The change in volume per atom across cadmium-doped crystals: a search for a set value

The task is to find which of 9 cadmium-doped crystals has a change in volume per atom of -1.090 %, within 0.100 %. The change in volume per atom is calculated for one candidate at a time with PBEsol in the unnamed plane-wave code.

The distance to the site's neighbours of each candidate is known from earlier calculations and is listed below.

```
candidate  crystal structure                                                              defect  mean distance to neighbours (Å)
Ga2S3                     Cc                                          Cd-doped, cell of 30 atoms                           2.4926
PbTiO3                  P4mm                                          Cd-doped, cell of 40 atoms                           2.2019
Al3Ru2                I4/mmm                                          Cd-doped, cell of 45 atoms                           2.8128
CaYMg4                 F-43m                                          Cd-doped, cell of 24 atoms                           2.9848
PtN2                    Pa-3                                          Cd-doped, cell of 48 atoms                           2.1939
Li3P                P6_3/mmc  Cd-doped, +2% biaxial strain in the (0001) plane, cell of 72 atoms                           2.7873
AlAs               rock salt                                          Cd-doped, cell of 32 atoms                           2.7365
Pt2Bi2O7               Fd-3m                                          Cd-doped, cell of 44 atoms                           2.4334
AlFeCo2              Heusler                                          Cd-doped, cell of 32 atoms                           2.5259
```

Earlier results for cadmium-doped crystals show that those with a larger distance to the site's neighbours mostly have a smaller change in volume per atom. This guides the choice of candidates. Cd-doped AlAs is calculated first. Its change in volume per atom is 1.348 %. The result is too high. The next candidate therefore has a larger distance to the site's neighbours: Cd-doped CaYMg4, at 2.9848 Å, which gives -1.130 %. This lies within the tolerance, which identifies this crystal as the one sought.